A target longitudinal speed of sound among crystals of space group Imm2 that contain arsenic

The task was to identify, among 10 crystals of space group Imm2 that contain arsenic, a crystal with a longitudinal speed of sound of 3.983 km/s ± 0.080 km/s. I calculated candidates one by one using SevenNet-l3i5 in SevenNet. I start from the mean nearest-neighbour distance of the candidates, which earlier calculations have already determined. The values are listed below.

\begin{tabular}{lr}
\hline
candidate & mean nearest-neighbour distance (Å) \\
\hline
Ga2In3As5 & 2.560 \\
Ga4InAs5 & 2.508 \\
Al2In3Sb3As2 & 2.687 \\
AlB2As3 & 2.141 \\
AlIn2SbAs2 & 2.635 \\
Ga5AsP4 & 2.388 \\
TaNb5As2P4 & 2.569 \\
TaNbAsP & 2.569 \\
Al5Sb2As2P & 2.497 \\
In8Sb6AsP & 2.755 \\
\hline
\end{tabular}

Earlier results for crystals of space group Imm2 that contain arsenic link the two properties: a larger mean nearest-neighbour distance mostly means a lower longitudinal speed of sound. I pick the candidate accordingly. My first calculation was for In8Sb6AsP. It gave 3.388 km/s. Since the value falls short of the target, I took AlIn2SbAs2, whose mean nearest-neighbour distance is smaller at 2.635 Å. The result was 3.961 km/s. This crystal is the one I was looking for.